The task was to determine at which biaxial strain in the (0001) plane Ti2CN (R-3m) has a volume per atom of 9.48 Å³ to within 0.01 Å³. I answered it with LDA runs in Quantum ESPRESSO 7.5. Calculations can be carried out at 0, +0.75, +1.5 and +2.25 % and at no other setting.

I began with a run at 0 %, which gave 9.38 Å³. The value so far is too low. Since stretching a crystal usually gives it more volume, I moved to +1.5 %, which gave 9.58 Å³. The linear estimate from the two latest runs is +0.75 %. Taking the nearest setting, +0.75 %, I obtained 9.48 Å³. The result lies within the tolerance of the target, so no further runs are needed.